Locating a wanted elastic constant C13 among crystals that contain chlorine

Among 12 crystals that contain chlorine, one with an elastic constant C13 of 18.62 GPa within 1.00 GPa is the goal. We compute the elastic constant C13 candidate by candidate with SevenNet-l3i5 in SevenNet.

Earlier calculations give the mean nearest-neighbour distance of each candidate, as the table below lists.

```
candidate	mean nearest-neighbour distance (Å)
Cs2CdCl4 (I4/mmm)	2.91
Cs2LiLuCl6 (R-3m)	2.81
Cs2RbCl3 (I4/mmm)	3.42
KTlCl2 (P-3m1)	3.23
CuAgCl2 (P4/mmm)	2.70
Mg4AsCl5 (P-62m)	2.53
Sc2Co2N3Cl3 (P-6m2)	2.15
K5Br4Cl (I4/mmm)	3.28
Pt2NCl (P4_2)	2.04
Rb2ZnPtCl6 (P-3m1)	2.70
Zn2PCl (P-6m2)	2.45
CsKHCl (P4mm)	2.92
```

Among crystals that contain chlorine, a larger mean nearest-neighbour distance mostly goes with a lower elastic constant C13, as earlier results show. The search uses this to pick candidates.

The first candidate is Cs2RbCl3, and its elastic constant C13 is 1.41 GPa.

To raise the result, the next candidate is Cs2CdCl4, whose mean nearest-neighbour distance of 2.91 Å is smaller. It gives 9.66 GPa.

The last two results, joined by a straight line, reach the target at a mean nearest-neighbour distance of about 2.36 Å. Next comes Zn2PCl, the closest left at 2.45 Å, which gives 41.03 GPa.

A linear estimate calls for a mean nearest-neighbour distance of about 2.78 Å. The nearest candidate still untried is Cs2LiLuCl6, at 2.81 Å, and its result is 9.66 GPa.

Too low, so we pick a crystal with a smaller mean nearest-neighbour distance. The choice is Mg4AsCl5, at 2.53 Å, which gives 18.35 GPa.

This crystal fits the target of 18.62 GPa, and the search concludes after five runs in total.